For TaN (rock salt), the pressure is varied until the lattice parameter a is 4.3764 Å within 0.0010 Å. Each run is an r2SCAN calculation in the unnamed plane-wave code. We can run at 0, 2.5, 5 and 7.5 GPa, nothing in between.

Starting at 0 GPa: 4.3965 Å. Pressure usually shortens the lattice parameters. With the current value too high, that points to 2.5 GPa, which gives 4.3863 Å. By a straight line through the last two points, the target lies at about 4.9 GPa. The run at 5 GPa, the closest setting available, gives 4.3764 Å. This is within the tolerance, so the search ends.